Finding the biaxial strain in its plane that gives GeSb2Te3Se (single layer) the wanted mean nearest-neighbour distance

The aim is to locate the biaxial strain in its plane for which GeSb2Te3Se (single layer) has a mean nearest-neighbour distance of 2.9333 Å, accurate to 0.0020 Å, and VASP calculations at the PBEsol level serve this purpose. Calculations are available only at -1.5, 0, +1.5 and +3 %, so the answer has to be drawn from these settings.

The first run, at -1.5 %, gives 2.9046 Å. The result so far was too low, and since stretching a crystal usually moves its atoms apart, the next run used 0 %, which gave 2.9186 Å.

Drawing a straight line through the last two points suggests roughly +1.6 %, so the run is made at the nearest setting, +1.5 %, which yields 2.9325 Å. This value is within the tolerance of the target, so no further runs were needed, and the search was complete after three runs.